The task is to find, among 10 crystals that contain arsenic, a crystal whose maximum zone-centre phonon frequency without LO shift lies within 9.00 cm⁻¹ of 214.22 cm⁻¹. Candidates are calculated one after the other with r2SCAN+D3(BJ)-ATM in the unnamed code.

Earlier calculations provide the bulk modulus for every candidate, as listed in the table.

| candidate | structure | bulk modulus (GPa) |
|---|---|---|
| Al3AsP2 | Imm2 | 87.6 |
| Al3AsP2 | P3m1 | 87.5 |
| Al3Sb2As | P3m1 | 62.3 |
| GaIn3SbAs3 | Amm2 | 56.1 |
| Al2SbAs | P3m1 | 65.5 |
| In3AsP2 | Imm2 | 66.7 |
| AlAs | wurtzite | 77.9 |
| GaIn3BiAs3 | Amm2 | 52.7 |
| AlGa2As2P | P3m1 | 80.3 |
| AsPO4 | Cmcm | 88.7 |

Earlier results for crystals that contain arsenic show that those with a higher bulk modulus mostly have a higher maximum zone-centre phonon frequency without LO shift. This guides the choice of the next candidate.

Starting with Al3Sb2As, the calculation gives 367.31 cm⁻¹. This is above the target, and GaIn3BiAs3 is chosen next for its lower bulk modulus of 52.7 GPa. It yields 215.14 cm⁻¹. With this, the search has found the crystal it was looking for after two runs.